Dependence of the band gap of GeO2 (Cc) on biaxial strain in the (001) plane

The question is which biaxial strain in the (001) plane gives GeO2 (Cc) a band gap of 5.953 eV, allowing 0.006 eV. It is settled by mBJ calculations in VASP. The crystal structures had been relaxed with PBE before these calculations. Of all possible settings, only -1.5, -0.75, 0, +0.75 and +1.5 % are covered by calculations.

At 0 %, the starting point, the result is 5.974 eV. Since one run cannot show the direction, a second is made at -1.5 % after this high value. It returns 6.035 eV.

The last two runs, joined by a straight line, point to roughly +0.52 %. +0.75 % is the closest setting available and yields 5.950 eV. That result meets the target of 5.953 eV within the tolerance, so no further runs are needed.